Target: effective hole mass of 0.28 mₑ, tolerance 0.04 mₑ, among 12 crystals of space group P3m1. Effective hole mass is computed per candidate, using PBE in VASP 6.6.1. Minimum direct gap of the candidates, from earlier calculations:

| candidate | minimum direct gap (eV) |
|---|---|
| ZrHfGeO6 | 2.254 |
| Zn2Cd2SeS3 | 1.084 |
| Zn4Te3Se | 0.586 |
| SrLiLaTi3O9 | 2.340 |
| Cs3BiSbI9 | 1.817 |
| Y3Sc2GaN6 | 1.032 |
| AlBP2 | 1.207 |
| Be3CdSe2S2 | 2.224 |
| B3Sb2As | 0.617 |
| ScAl2Ga3N6 | 2.429 |
| Al3In3As5P | 0.490 |
| Sc2GaInN4 | 1.319 |

Guide for the selection: in earlier results for crystals of space group P3m1, minimum direct gaps and effective hole masses mostly rise together.

SrLiLaTi3O9 is run first and gives 1.41 mₑ. Result too high. Next candidate Al3In3As5P, minimum direct gap 0.490 eV, smaller than before. Result 0.13 mₑ. Straight-line estimate for minimum direct gap: 0.707 eV. Of the remaining crystals, B3Sb2As (0.617 eV) comes closest. Result 0.28 mₑ. Target met. This crystal ends the search after three runs.